## Density of LaAlO3 (R-3c) as a function of pressure

For LaAlO3 (R-3c), we look for the pressure that gives a density of 6.67 g/cm³ within 0.02 g/cm³. The density is calculated with PBEsol, using Quantum ESPRESSO 7.5. Runs can be done at 0, 3, 6, 9 and 12 GPa, and at no other setting.

Starting at 0 GPa, the calculation gives 6.61 g/cm³. At this point the result is too low. It is known that pressure raises the density. Applying this, the next setting is 6 GPa, and the run gives 6.80 g/cm³.

A linear estimate from the last two runs puts the target near 1.9 GPa. We use the closest available setting, 3 GPa. It gives 6.70 g/cm³. The search ends without a match. The target of 6.67 g/cm³ lies between the results for the neighbouring settings 0 GPa and 3 GPa, but neither result is within the tolerance. The closer of the two is 3 GPa, with 6.70 g/cm³. A straight line between the two results reaches the target at about 2.0 GPa.

Here are all the runs from the steps above, in the order in which they were made.

| pressure (GPa) | density (g/cm³) |
|---|---|
| 0 | 6.61 |
| 6 | 6.80 |
| 3 | 6.70 |